# Density of BAs (zinc blende) as a function of pressure

We search for the pressure that brings the density of BAs (zinc blende) to 5.247 g/cm³ ± 0.020 g/cm³, using PBEsol in Quantum ESPRESSO 7.5. The accessible settings are limited to 0, 2.5, 5 and 10 GPa.

The search begins at 5 GPa, with a result of 5.429 g/cm³.
The value so far is too high. Since pressure raises the density, the next run uses 0 GPa, which gives 5.252 g/cm³.
The tolerance is met, and the search concludes.